Which of 13 crystals of three elements has a formation energy of -0.463 eV/atom, within 0.050 eV/atom? I calculated the formation energy for one candidate at a time, using PET-MAD-S 1.6+D3(BJ) in UPET 0.3.1.

For every candidate, the mean atomic mass is known in advance:

```
candidate  structure  mean atomic mass (u)
Ag2IBr           R3m                105.64
CdZnS2         P-4m2                 60.48
AuSbS3          C2/c                 82.98
MoSnS4           I-4                 57.15
CuAgF4        P2_1/c                 41.23
Ru4Si3Ge          R3                 70.15
AuPF4           Cmmm                 50.66
CaCdF4          Pmmn                 38.08
Mo2SeS3       P2_1/m                 61.18
AlIn7Te8          Cm                115.72
Si2Se3S           P1                 54.19
Mo2SeS3         P2/m                 61.18
Sb4TeSe5          Cm                100.95
```

The choice of candidates rests on earlier results for crystals of three elements: those with a higher mean atomic mass mostly have a higher formation energy.

The first candidate is CaCdF4, with a formation energy of -3.420 eV/atom. Too low. I moved to a higher mean atomic mass with Ag2IBr (105.64 u), which gives -0.464 eV/atom. This is the crystal I was looking for, so the search ends here.